Using PBEsol in the unnamed plane-wave code, we look for the share of O replaced by S at which LaCO (C2/m) reaches a mean nearest-neighbour distance of 2.0074 Å, allowing 0.0020 Å either way. The available settings are 0, 25, 50, 75 and 100 %, and no others can be run.

Starting at 25 %, we get 2.0120 Å. That is too high, and from one run we cannot tell which way to go, so the second run is at 0 %. It gives 2.0068 Å. This falls inside the tolerance, so the search is finished.